### The pressure at which Ga2In3As3P2 (R3m) attains a given lattice parameter c

The question is at which pressure the lattice parameter c of Ga2In3As3P2 (R3m) reaches 50.803 Å, within 0.040 Å. Calculations with rev-vdW-DF2 in CP2K 2026.2 answer it. Calculations are available only at 0, 1, 2 and 3 GPa.

The first run, at 0 GPa, gives 51.516 Å. The value so far is too high. Since pressure usually shortens the lattice parameters, the next setting is 2 GPa, which gives 51.020 Å.

A straight line through the last two runs reaches the target at about 2.9 GPa. The nearest available setting, 3 GPa, gives 50.793 Å. This lies within the tolerance, and the search ends after three runs.